Using the unnamed code with HISS, candidates among 12 crystals that contain silver are calculated one by one until one has a shear modulus of 33.0 GPa, within 0.7 GPa.

From previous calculations, the volume per atom of each candidate is listed below.

| candidate | structure | volume per atom (Å³) |
|---|---|---|
| Zn2AlAgTe4 | I-42m | 29.48 |
| TiAlAg2 | P4/mmm | 16.91 |
| Mg2AlAgSe4 | I-42m | 25.37 |
| Ga2CuAgTe2S2 | C2 | 24.19 |
| LiGa2AgSe4 | I-4 | 23.90 |
| Ag3P | ReO3 type | 27.75 |
| MgCuAgSiSe4 | I-4 | 23.50 |
| AlAg | WC type | 16.61 |
| Ga2CuAgTe2SeS | P1 | 25.08 |
| MgAg2SiSe4 | I-42m | 25.13 |
| Mg2GaAgTe4 | I-42m | 32.02 |
| GaInAg2TeSe3 | P1 | 27.66 |

Among crystals that contain silver, a larger volume per atom mostly goes with a lower shear modulus, according to earlier results. The choice follows this.

1. The first calculation, for GaInAg2TeSe3, gives 18.0 GPa.
2. To bring the value up, TiAlAg2 is chosen (volume per atom 16.91 Å³, smaller). Result: 33.4 GPa.

That matches. Search done after two runs.